I wanted to find, among 14 crystals that contain barium, one with a band gap of 0.50 eV give or take 0.10 eV. Each candidate was calculated in turn with r2SCAN in the unnamed plane-wave code.

I collected the mean nearest-neighbour distance of the candidates from earlier calculations in this table:

| candidate | structure | mean nearest-neighbour distance (Å) |
|---|---|---|
| Ba2TaGaO6 | P4/mmm | 2.14 |
| Ba2SiGeN4 | I-4 | 2.03 |
| BaNb2Al2Pb3O12 | I4mm | 2.09 |
| BaSc2SnO6 | R32 | 2.05 |
| BaSrCd4P4 | C2/m | 2.75 |
| Ba2InOsO6 | Fm-3m | 2.18 |
| Ba2TaGaO6 | Fm-3m | 2.17 |
| BaSrTiSnO6 | Pmm2 | 2.12 |
| Ba2NaTa3O10 | P4/mmm | 2.10 |
| Ba2ZrTiO6 | Amm2 | 2.13 |
| BaPdS2O | Cmcm | 2.29 |
| BaHfS3 | P6_3/mmc | 2.72 |
| BaSe | rock salt | 3.32 |
| Ba3GaO | Pm-3m | 2.94 |

Among crystals that contain barium, a larger mean nearest-neighbour distance has mostly gone with a smaller band gap in earlier results. I relied on that when picking candidates. The first run, on Ba2SiGeN4, gives 2.79 eV. With the value too high, the next candidate is BaHfS3, with a larger mean nearest-neighbour distance (2.72 Å). It yields 0.48 eV. This crystal is the one I was searching for.